Task: find the strain along [0001] under uniaxial stress at which the volume per atom of Al3GaIn2N6 (P31m) reached 12.429 Å³, within 0.020 Å³. Calculations were run with PBE in VASP 6.6.1. Only the settings -2.4, -1.2, 0, +1.2 and +2.4 % were available for runs.

First run at 0 %: 12.521 Å³. Result too high. Because stretching a crystal usually gives it more volume, the search moved to −1.2 %, which returned 12.440 Å³. The search ended here, since the result was inside the tolerance. Total: two runs.